For SrNiCuAs2 (I-4m2) I look for the strain along [100] under uniaxial stress that brings the uniaxial stress to 1.97 GPa, give or take 0.30 GPa, using PBEsol in the unnamed code. My calculations are restricted to -3, -1.5, +1.5 and +3 %, so the answer has to come from those runs.

At -3 % the first run gives -2.91 GPa.

The last result is too low, and more stretching needs more tensile stress. I therefore chose +1.5 % as the next setting. Result: 1.83 GPa.

The result matches the target of 1.97 GPa closely enough, so I end the search.